# Longitudinal speed of sound across crystals that contain calcium: looking for a match

I want to find which of 10 crystals that contain calcium has a longitudinal speed of sound of 3.85 km/s, within 0.10 km/s. I calculate the longitudinal speed of sound for one candidate at a time with PBEsol in VASP 6.6.1.

For each candidate I already have the mean atomic mass:

```
candidate    structure  mean atomic mass (u)
CaAg2GeO4        I-42m                 49.06
Ca3Ag3BiP2         P-6                 79.42
CaTiO3             R-3                 27.19
CaMgSi          P4/nmm                 30.82
Ca4TeSe3         Pm-3m                 65.60
Ca6SiSnO2        Fm-3m                 41.93
Ca2MgC3N6         C2/m                 18.71
CaLa            P4/mmm                 89.49
CaZn5O6             R3                 38.58
BaSr2CaSb2O       I4mm                 87.45
```

Among crystals that contain calcium, a higher mean atomic mass has mostly gone with a lower longitudinal speed of sound in earlier results, so I let that guide the choice.

1. For CaZn5O6, the first candidate, the result is 5.76 km/s.
2. The result is above the target, so I picked Ca4TeSe3, with a higher mean atomic mass of 65.60 u. Result: 4.72 km/s.
3. The linear estimate from the last two results is a mean atomic mass of about 88.20 u. The closest remaining candidate is BaSr2CaSb2O, at 87.45 u, which gives 3.81 km/s.

That matches 3.85 km/s within tolerance, so I have my crystal.